How the biaxial strain in the (0001) plane sets the volume per atom of InGaZnO4 (R3m)

The aim here is to find the biaxial strain in the (0001) plane at which InGaZnO4 (R3m) has a volume per atom of 12.48 Å³, to within 0.02 Å³, using PET-OMat-S in UPET. The choice is restricted to the settings -1.2, 0, +1.2 and +2.4 %, since runs are possible at these values only.

The search begins at 0 %, with a result of 12.18 Å³. So far the value is too low. Since stretching a crystal usually gives it more volume, the next run moves to the side that this points to, with +2.4 %, and gives 12.48 Å³. Since this lies within the tolerance, no further runs are needed.